## Looking among crystals that contain arsenic for one with the wanted minimum direct gap

Which of these 11 crystals that contain arsenic has a minimum direct gap of 6.88 eV, within 0.20 eV? To find out, I calculate the minimum direct gap for one candidate at a time with PBE0@PBE in GPAW. The crystal structures were relaxed beforehand with a different method, PBEsol.

Here are the candidates with their mean atomic masses, which are known in advance:

| candidate | mean atomic mass (u) |
|---|---|
| Ga2AsP (R3m) | 61 |
| AlGa4InAs6 (Cm) | 73 |
| LaAs3O9 (C222_1) | 39 |
| AlAsO4 (P3_221) | 28 |
| Al2AsP (P-4m2) | 40 |
| GaIn2As2P (Cm) | 80 |
| GaAlAs2 (R3m) | 62 |
| GaAlAs2 (Pmc2_1) | 62 |
| Al3As2P (Imm2) | 44 |
| AlGa7As5P3 (Cm) | 61 |
| KZnAs (P6_3/mmc) | 60 |

What helps here is that, for crystals that contain arsenic, earlier results show a higher mean atomic mass mostly going with a smaller minimum direct gap. I picked candidates on that basis.

I started with Al2AsP, which gave 2.77 eV. The result lies below the target. The next candidate was AlAsO4, with a lower mean atomic mass of 28 u, and it gave 6.85 eV. That matches the target of 6.88 eV within the tolerance, so this is the crystal I was looking for. It took two runs to find it.